Selecting from crystals of space group C2/m that contain carbon by band gap

Target: a band gap of 3.53 eV ± 0.10 eV, sought among 8 crystals of space group C2/m that contain carbon. Each candidate is a separate HSE06 calculation in the unnamed plane-wave code. The table below gives the known mean atomic mass for every candidate.

```
candidate  mean atomic mass (u)
SrC2                         37
Mg2ZnC3N6                    20
Hf2Nb4C3                     85
CaC2                         21
Y2C3N6                       27
Co8BC3                       43
BaC2                         54
MgC2                         16
```

Among crystals of space group C2/m that contain carbon, a higher mean atomic mass has mostly gone with a smaller band gap in earlier results. The search used this as a guide.

A first calculation for Mg2ZnC3N6 returns 4.37 eV. The value is above the target, so Y2C3N6 is chosen for its higher mean atomic mass of 27 u. Its result is 3.61 eV. The search ends with this crystal, whose result is within the tolerance.